For SrCN2 (R-3m), the lattice parameter c should reach 15.0639 Å, within 0.0060 Å. The pressure needed is found with rev-vdW-DF2 in CP2K. The choice is limited to 0, 2, 4, 6 and 8 GPa, since runs are possible only there.

The first run, at 0 GPa, gives 15.1892 Å. The value so far is too high. Since pressure usually shortens the lattice parameters, the next setting is 4 GPa, which gives 15.0987 Å. The last two runs, joined by a straight line, point to about 5.5 GPa. At 6 GPa, the nearest available setting, the value is 15.0781 Å. A straight line through the last two runs reaches the target at about 7.4 GPa. The nearest available setting, 8 GPa, gives 15.0620 Å. The result is within the tolerance, and no further run is needed.